### Searching over the biaxial strain in the (001) plane for a wanted volume per atom in Mg4SiSnO8 (F-43m)

The target for Mg4SiSnO8 (F-43m) is a volume per atom of 11.058 Å³, within 0.020 Å³. The setting to find is the biaxial strain in the (001) plane, and rigid-ion Morse calculations in LAMMPS are used for it. Keep in mind that runs are restricted to -1.5, 0, +1.5 and +3 %.

The first run, at 0 %, gives 10.770 Å³. The value so far is too low. Since stretching a crystal usually gives it more volume, the next setting to try is +1.5 %. It gives 10.906 Å³. Drawing a straight line through the last two results gives roughly +3.2 %. The nearest setting we can use is +3 %, and it gives 11.059 Å³. Close enough to the target of 11.058 Å³. The search ends after three runs.